## Pressure required for a target isotopically pure lattice thermal conductivity at 300 K of CdF2 (fluorite)

Calculations with PET-OMAD-S+D3(BJ) in UPET 0.3.1 determine the pressure at which the isotopically pure lattice thermal conductivity at 300 K of CdF2 (fluorite) comes to 5.8 W/(m K), within 0.3 W/(m K). The choice of setting is restricted to 0, 3, 6, 9 and 12 GPa.

The search begins at 0 GPa, giving 4.3 W/(m K).

With the first run at an extreme setting giving too low a value, the search can continue on one side only. It continues with 3 GPa, which gives 5.9 W/(m K).

The result is within the tolerance, so the search stops here, after two runs.